### Crystals of two elements: selection by density

Among 15 crystals of two elements, one is sought whose density lies within 0.40 g/cm³ of 9.53 g/cm³. The density is obtained candidate by candidate from vdW-DF-cx calculations in VASP 6.6.1. The known mean atomic masses of the candidates are as follows.

```
candidate            mean atomic mass (u)
MnB2 (P6/mmm)                          26
AlRh (CsCl type)                       65
FeMo (CsCl type)                       76
TaN (WC type)                          97
Ga2Ru (P4/mmm)                         80
VPt2 (Immm)                           147
BeTe (zinc blende)                     68
MgSe (wurtzite)                        52
SnC (zinc blende)                      65
NiGe (Pnma)                            66
Ta2Ni (I4/mcm)                        140
LiAg2 (cubic Laves)                    74
ZrMo2 (cubic Laves)                    94
TaC (rock salt)                        96
NiCu (R-3m)                            61
```

The choice is guided by earlier results for crystals of two elements, in which a higher mean atomic mass is mostly accompanied by a higher density.

MnB2 is taken first. Its density is 5.68 g/cm³.

The value lies below the target, so MgSe, whose mean atomic mass of 52 u is higher, is calculated next, giving 3.25 g/cm³.

Contrary to the rule of thumb, MgSe lies further from the target, which shows that the mean atomic mass is not all that counts. With the result below the target, TaN follows, having a mean atomic mass of 97 u, which is higher. Its result is 15.09 g/cm³.

A straight line through the last two results puts the target at a mean atomic mass of about 76 u. Of the candidates left, FeMo comes nearest (76 u), and it gives 9.60 g/cm³.

The result falls within the tolerance of the target, so this is the crystal being sought.